### Reaching a chosen band gap in AlH3 (R-3c) by adjusting the thickness of a film with (11-20) faces

The target is a band gap of 2.310 eV (within 0.040 eV) for AlH3 (R-3c). Calculations with PBE in VASP locate the required thickness of a film with (11-20) faces. The structures used here come from relaxations with PBEsol. Runs are available at 4.4, 6.6, 8.8 and 11 Å and at no intermediate values.

We start at 11 Å and obtain 2.081 eV.

With the first run at an extreme setting falling short of the target, the search continues only toward the remaining side. At 6.6 Å, the value is 2.321 eV.

The result agrees with the target of 2.310 eV within the tolerance, and the search is complete.